I want to find the share of Hf replaced by Ti at which the volume per atom of ZrHf3O8 (P-42m) reaches 10.73 Å³, within 0.04 Å³, using r2SCAN calculations in VASP. For this, I am restricted to runs at 0, 33.3, 66.7 and 100 %.

The first run, at 100 %, gives 10.19 Å³. My starting point was already at the end of the range, and the result there was too low. That leaves only one direction to go, so the next run was 33.3 %, which gave 10.71 Å³. This is within tolerance, so the search ends after two runs.